For Cr3Ag2TeS6 (P-62m), the share of S replaced by Se that gives a lattice parameter a of 5.4331 Å, within 0.0100 Å, is sought here with PBEsol in GPAW 26.7.0. The accessible settings are limited to 0, 16.7, 66.7, 83.3 and 100 %, and no intermediate values can be run.

At 100 %, the first run gives 5.5945 Å. With the first run at the end of the available range and its result too high, all remaining candidates lie on one side. 83.3 % is tried next and gives 5.5512 Å.

The last two runs, joined by a straight line, put the target near 38 %. 16.7 % is the closest available setting and gives 5.4308 Å. This is within the tolerance of the target, and the search ends.